# Which of the point defects in crystals that contain aluminium had the wanted maximum gap near the Fermi level

To find which of 12 point defects in crystals that contain aluminium reached a maximum gap near the Fermi level of 0.72 eV, within 0.10 eV, candidates were calculated singly with PBEsol in the unnamed code.

Below are the candidates together with their distance to the site's neighbours, as found in earlier calculations.

```
candidate    crystal structure                      defect  mean distance to neighbours (Å)
GaAlAs2                     Cm  Si-doped, cell of 36 atoms                            2.399
AlGa3SbAsP2               Aem2  Hg-doped, cell of 32 atoms                            2.530
LaAlO3                    R-3c                    12.5% Pb                            2.203
AlGaInP3                  P3m1  Hg-doped, cell of 24 atoms                            2.512
AlIn4As2P3                 R3m  Si-doped, cell of 30 atoms                            2.540
AlGa5As3P3                  Cm  Sn-doped, cell of 36 atoms                            2.554
GaAlP2                     R3m  Ge-doped, cell of 28 atoms                            2.407
AlGa2In3P6                P31m  Si-doped, cell of 36 atoms                            2.281
AlAs                  wurtzite  Te-doped, cell of 48 atoms                            2.691
AlBO3                     R-3c  Sn-doped, cell of 40 atoms                            2.187
AlAgTe2                  I-42d  Pb-doped, cell of 32 atoms                            3.070
YAlO3                     Pnma                     4.17% P                            2.213
```

Earlier results for point defects in crystals that contain aluminium showed that those with a larger distance to the site's neighbours mostly had a smaller maximum gap near the Fermi level, and this guided the choice. Te-doped AlAs was calculated first. Its maximum gap near the Fermi level came to 1.55 eV. Too high, and the search moved to a larger distance to the site's neighbours, choosing Pb-doped AlAgTe2 (3.070 Å), which gave 0.69 eV. With that result, the search had found its crystal after two runs.